### Finding the thickness of a film with (0001) faces that gives TiNi3 (P6_3/mmc) a chosen density of states near the Fermi level

Calculations with r2SCAN in VASP are used to find the thickness of a film with (0001) faces at which TiNi3 (P6_3/mmc) has a density of states near the Fermi level of 0.9 states/eV per atom, to within 0.1 states/eV per atom. At settings other than 6.2, 10.3, 14.4 and 18.5 Å, no runs could be done.

The first run, at 14.4 Å, gives 0.6 states/eV per atom.

This lies below the target. To find out which way to go, a second run is made at 6.2 Å, and it gives 1.2 states/eV per atom.

Since the results at 6.2 Å and 14.4 Å are on opposite sides of the target, 10.3 Å is tried next and gives 0.9 states/eV per atom.

The target is reached at 10.3 Å, where the value is 0.9 states/eV per atom. The search took three runs.

All of these runs are collected in the following table in the order they were carried out.

| thickness (Å) | DOS within 0.2 eV of the Fermi level (states/eV per atom) |
|---|---|
| 14.4 | 0.6 |
| 6.2 | 1.2 |
| 10.3 | 0.9 |